Searching crystals that contain magnesium for a wanted elastic constant C13

The question here is which of 11 crystals that contain magnesium reaches an elastic constant C13 of 31.29 GPa, give or take 1.00 GPa. We calculated the elastic constant C13 one candidate at a time, using PET-OMat-S in UPET 0.3.1. From earlier calculations we already know the mean nearest-neighbour distance for every candidate. These values are shown here:

```json
[
  {"candidate": "MgHg4S5", "structure": "I-4m2", "mean nearest-neighbour distance (Å)": 2.5588},
  {"candidate": "Mg2ZnCdSe4", "structure": "P3m1", "mean nearest-neighbour distance (Å)": 2.5680},
  {"candidate": "MgCdGePbO6", "structure": "R3", "mean nearest-neighbour distance (Å)": 2.0106},
  {"candidate": "Mg4Se3S", "structure": "P3m1", "mean nearest-neighbour distance (Å)": 2.5420},
  {"candidate": "MgZn2SeS2", "structure": "I-4m2", "mean nearest-neighbour distance (Å)": 2.4123},
  {"candidate": "MgAl2Se4", "structure": "I-42m", "mean nearest-neighbour distance (Å)": 2.4563},
  {"candidate": "MgCd2HgS4", "structure": "I-42m", "mean nearest-neighbour distance (Å)": 2.5109},
  {"candidate": "Mg4As2S", "structure": "P4/mmm", "mean nearest-neighbour distance (Å)": 2.6402},
  {"candidate": "MgZnPbSe3", "structure": "P3m1", "mean nearest-neighbour distance (Å)": 2.6224},
  {"candidate": "Mg3Zn2CdTe6", "structure": "P3m1", "mean nearest-neighbour distance (Å)": 2.7535},
  {"candidate": "Mg3P2", "structure": "P-3m1", "mean nearest-neighbour distance (Å)": 2.5947}
]
```

Earlier results for crystals that contain magnesium show that those with a larger mean nearest-neighbour distance mostly have a lower elastic constant C13. We used this to guide which candidate to try.

1. We started with MgHg4S5, which gives 43.88 GPa.
2. Since this is too high, the next candidate should have a larger mean nearest-neighbour distance. We chose Mg3Zn2CdTe6 (2.7535 Å) and got 23.22 GPa.
3. A straight line through the last two results puts the target at a mean nearest-neighbour distance of about 2.6774 Å. Of the candidates left, Mg4As2S comes nearest (2.6402 Å), and it gives 24.08 GPa.
4. This is too low, so next we tried a crystal with a smaller mean nearest-neighbour distance: Mg2ZnCdSe4, whose mean nearest-neighbour distance is 2.5680 Å. It gives 30.74 GPa.

That is close enough, so this is the one.